The aim of this search is to find the thickness of a film with (110) faces at which the band gap of CdSe (zinc blende) reaches 2.144 eV, within 0.030 eV. Each setting is checked by a calculation with GLLB-SC in GPAW. The geometries entering the workflow had already been relaxed using PBE, not the method of the property calculations. No runs can be made between the listed settings, which are 6.6, 8.8, 11 and 13.2 Å.

At 6.6 Å, the starting point, the result is 2.699 eV. With the starting setting at the edge of what is available and its result above the target, the search can only proceed in one direction. It moves to 11 Å, where the calculation returns 2.289 eV. The value approached the target but did not reach it, so the next run is made further along, at 13.2 Å, giving 2.143 eV. The result is within the tolerance, so the workflow accepts it and stops the search.